**Screening crystals of space group Pmm2 by Young's modulus**

The question is which of 14 crystals of space group Pmm2 has a Young's modulus of 171 GPa, within 6 GPa. We calculate the Young's modulus one candidate at a time with SevenNet-l3i5 in SevenNet 0.13.0. From earlier calculations, the candidates have the following values of volume per atom:

```
candidate   volume per atom (Å³)
MnCoPd3Pt3                  15.0
TiCrN2                       8.9
Li2TaNbO6                   12.9
CdAg2Pb                     22.5
BaSrTiSnO6                  13.6
Si7Sn                       22.1
Zn3HgTe3S                   28.8
ZrPd6Mo                     16.0
Zn4Te3S                     27.1
TaWMo2As4                   16.8
Fe4Co3Ni                    11.1
HfTi2WSi4                   15.7
SrZr2SnO6                   15.1
BaCaZr2O6                   15.1
```

Earlier results for crystals of space group Pmm2 show that a larger volume per atom mostly goes with a lower Young's modulus. We use that to guide the choice.

1. We start with ZrPd6Mo. Its Young's modulus is 118 GPa.
2. Too low. Next is Li2TaNbO6, whose volume per atom is smaller at 12.9 Å³, and it gives 147 GPa.
3. A linear estimate from the last two points lands at about 10.3 Å³ for volume per atom. The closest remaining candidate is Fe4Co3Ni (11.1 Å³), which gives 167 GPa.

This crystal fits the requirement, which wraps up the search after three runs.